**GaBPN (P3m1): volume per atom as controlled by biaxial strain in the (0001) plane**

The aim is to find the biaxial strain in the (0001) plane at which GaBPN (P3m1) has a volume per atom of 12.114 Å³ (tolerance 0.030 Å³). Calculations were run with CHGNet 0.3.0 in the chgnet package. The available settings are limited to -1.5, 0, +1.5 and +3 %.

At 0 %, the starting point, the result is 12.362 Å³. It is known that stretching a crystal usually gives it more volume. As the value at this point was too high, -1.5 % was chosen next and returned 12.114 Å³. That lies close enough to 12.114 Å³, and the search stops after two runs.